Thickness of a film with (101) faces as a handle on the mean nearest-neighbour distance of Th2Cu (I4/mcm)

Which thickness of a film with (101) faces gives Th2Cu (I4/mcm) a mean nearest-neighbour distance of 2.89 Å, within 0.01 Å? Calculations with PET-OMat-S in UPET 0.3.1 will tell us. Here the choice is fixed in advance: a run is possible at 4.4, 6.7, 8.9 and 11.1 Å and at no other setting.

Starting with 11.1 Å, the result is 2.91 Å. Look at where we started: an end of the range, and the value was already too high. Only one direction is left, so we go to 8.9 Å, which gives 2.89 Å. Here the result is inside the tolerance, and the search is done after two runs.